**Crystals that contain oxygen: search by density**

Problem: which of 12 crystals that contain oxygen has a density of 6.10 g/cm³ within 0.10 g/cm³? The density is calculated one candidate at a time with r2SCAN in VASP.

The mean atomic mass of each candidate, known beforehand, is given in the table.

```
candidate,mean atomic mass (u)
ScAlIn2O6 (P-6m2),40
PbO2 (Pbcn),80
BaHfSn2O7 (Imma),60
Ba2Ca2Zn3HgO8 (P4/mmm),55
ZrSnO4 (I4_1md),46
Ca2NbSnO6 (P4/mmm),39
LaYSc2O6 (R32),41
La2MgTiO6 (R-3),45
ZrO2 (Pca2_1),41
LaLuMgO4 (Aem2),57
Li4Al3GaO8 (P1),19
Sr2HfRuO6 (C2/m),55
```

For crystals that contain oxygen, earlier results indicate that the density is mostly higher where the mean atomic mass is higher. The search uses this as a guide. The first run, on LaYSc2O6, yields 5.31 g/cm³. Since the value lies below the target, ZrSnO4 is chosen for its higher mean atomic mass of 46 u. It yields 6.04 g/cm³. With this result the crystal matches the target of 6.10 g/cm³ within the tolerance, and the search stops.